### Finding the strain along [111] under uniaxial stress that gives ScN (rock salt) a wanted mean nearest-neighbour distance

Question: at what strain along [111] under uniaxial stress is the mean nearest-neighbour distance of ScN (rock salt) equal to 2.2414 Å, within 0.0009 Å? Method: PBEsol calculations with VASP. Keep in mind that runs can be done at -2, -1, 0, +1 and +2 % and nowhere in between.

Start with 0 %: the result is 2.2360 Å.
Because stretching a crystal usually moves its atoms apart, a value that is too low points to +1 %. That run gives 2.2408 Å.
That is close enough to 2.2414 Å, so we stop.